### Finding the strain along [010] under uniaxial stress that gives Co2IrRu (C2/m) a set uniaxial stress

Goal: a uniaxial stress of 5.5 GPa ± 0.6 GPa for Co2IrRu (C2/m), by varying the strain along [010] under uniaxial stress. Calculations: PBE, SIESTA 5.4.2. Runs can be made at -1.6, -0.8, +0.8 and +1.6 % only.

First, at +0.8 %, the result is 2.9 GPa. The value is too low. Since more stretching needs more tensile stress, the next setting is +1.6 %, which gives 5.9 GPa. This lies within the tolerance. Done after two runs.